Locating the pressure at which SiGe2Pb (P3m1) reached the desired mean nearest-neighbour distance

In this section, the pressure was sought at which the mean nearest-neighbour distance of SiGe2Pb (P3m1) reached 2.444 Å to within 0.004 Å. The runs were made with PBE in VASP. Only the settings 0, 1.5, 3, 4.5 and 6 GPa were open to calculation.

The search began at 0 GPa, where the value came out at 2.517 Å.

Because pressure usually brings the atoms closer together, and the value up to this point was too high, 1.5 GPa was taken as the next setting. It yielded 2.495 Å.

The last two runs, joined by a straight line, pointed to about 5.0 GPa. The next run was therefore made at 4.5 GPa, the nearest setting available, and gave 2.459 Å.

A straight line through the last two runs reached the target at about 5.8 GPa. The nearest available setting was 6 GPa, which gave 2.443 Å.

It fell within the tolerance, so the search stopped at this point.